Selection of a crystal with a given density of states near the Fermi level from crystals that contain copper

This page records a search among 12 crystals that contain copper for a density of states near the Fermi level of 0.40 states/eV per atom, within 0.02 states/eV per atom. Each candidate is calculated in turn with r2SCAN+rVV10 in VASP 6.6.1. Prior to these calculations, the structures were relaxed with rev-vdW-DF2. For each candidate, the mean atomic mass is known beforehand. These values are listed here.

```
candidate         mean atomic mass (u)
HfCu2SnO4 (Cm)                      61
CuPbTeS (R3m)                      108
Cu2GeSnO4 (Cm)                      48
InCuSi (I4mm)                       69
FeCuTeSe (Pmm2)                     81
NiCuO4 (Amm2)                       31
CdCuH2F2 (Cmmm)                     36
FeCuI4 (Cm)                        104
CdCu2PbS4 (P4mm)                    72
ZrCuGe2O5 (P3m1)                    42
CdCu2PbO4 (P4mm)                    64
CrCuIN (R3m)                        64
```

For crystals that contain copper, earlier results indicate that the density of states near the Fermi level is mostly higher when the mean atomic mass is higher. This trend was applied when selecting candidates.

For CdCu2PbO4, the first candidate, a density of states near the Fermi level of 0.27 states/eV per atom is calculated.

Since the value is too low, a higher mean atomic mass is looked for. CdCu2PbS4 (72 u) is chosen and gives 0.42 states/eV per atom.

This crystal matches the target of 0.40 states/eV per atom within the tolerance and is taken as the result of the search.